This search looked among 9 films that contain arsenic for one with an electron affinity of 3.814 eV, within 0.040 eV, calculating one candidate after another with PBEsol in VASP 6.6.1. Earlier calculations had already given the band gap of every candidate. These values are listed below.

| candidate | crystal structure | film | band gap (eV) |
|---|---|---|---|
| NaMgAs(101) | P4/nmm | 11.2 Å | 0.494 |
| GaIn4Sb3As2(11-20) | R3m | 8.9 Å | 0.785 |
| ZnSiSbAs(11-20) | – | 8 Å, As at the surface | 0.282 |
| AlB3As2P2(010) | Cm | 8.5 Å | 0.367 |
| Al2InSbAs2(010) | Imm2 | 4.2 Å | 0.966 |
| Ga4AsPN2(11-20) | – | 7 Å, P at the surface | 0.629 |
| Al2GaBSb2As2(010) | Cm | 8.0 Å | 0.764 |
| Al5InAs6(010) | Cm | 18.3 Å | 0.850 |
| Al3Ga2As2P3(010) | Cm | 5.9 Å | 0.296 |

The candidates were ordered using earlier results for films that contain arsenic: in those, a larger band gap mostly meant a smaller electron affinity.

For Ga4AsPN2(11-20), the first candidate, the electron affinity came out as 4.483 eV.

Since the value exceeded the target, Al2InSbAs2(010), with its larger band gap of 0.966 eV, was taken next, giving 3.786 eV.

The crystal sought had been found, after two runs.